Calculations with PBEsol in the unnamed plane-wave code are used to determine the pressure at which Ce3ZrO8 (C2/m) has a band gap of 2.028 eV, within 0.010 eV. Because the runs were restricted to 0, 5, 10 and 20 GPa, intermediate settings are not considered here.

Starting at 0 GPa, the calculation returns 2.004 eV. Because the opening run at the extreme end of the range already produced a value below the target, the search could move in one direction only. At 5 GPa the result was 2.072 eV. The target 2.028 eV falls between the results for 0 GPa and 5 GPa, which are adjacent settings. Both miss the tolerance. Closest: 0 GPa, at 2.004 eV. A straight line between the two results crosses the target near 1.8 GPa.